Biaxial strain in the (001) plane as a control on the maximum zone-centre phonon frequency without LO shift of GeO2 (rutile)

At which biaxial strain in the (001) plane does the maximum zone-centre phonon frequency without LO shift of GeO2 (rutile) come to 843 cm⁻¹, within 3 cm⁻¹? Calculations with PBE in Quantum ESPRESSO are used to answer this. Only the settings -3, -2, -1 and 0 % were available for the runs.

The search begins at 0 %, with a result of 787 cm⁻¹. With the first setting already at the limit of the range and its result too low, every remaining candidate lies on one side. Next in line is -2 %, with a result of 822 cm⁻¹. Linear estimation from the last two runs gives about -3.2 %. At -3 %, the closest setting available, the result is 842 cm⁻¹. With this value inside the tolerance, the search stops after three runs.